**Target lattice parameter a of SiGe (zinc blende) by varying the share of Si replaced by Sn**

Using GPAW and PW91, we sought the share of Si replaced by Sn at which the lattice parameter a of SiGe (zinc blende) comes to 5.618 Å, with a tolerance of 0.030 Å. Runs are available only at 0, 25, 50, 75 and 100 %.

First result: 5.751 Å, at 25 %. The value is too high. With only one point, the direction is unclear, so we try 0 %, which gives 5.608 Å. The target, 5.618 Å, is met within tolerance, and the search ends.